Finding the share of Zn replaced by Mg that gives Zn3CdSe4 (P-43m) a chosen lattice parameter a

Using SIESTA 5.4.2 with WC, we search for the share of Zn replaced by Mg at which Zn3CdSe4 (P-43m) reaches a lattice parameter a of 5.7970 Å, within 0.0100 Å. Calculations are available only at the following settings: 0, 33.3, 66.7 and 100 %.

Our starting point is 66.7 %, which gives 5.9478 Å. The result is too high, but one run says nothing about the direction. A second run at 33.3 % gives 5.8754 Å. The change was in the right direction but not large enough. So we move further, to 0 %, which gives 5.8017 Å. The search therefore ends after three runs, since the result is within the tolerance.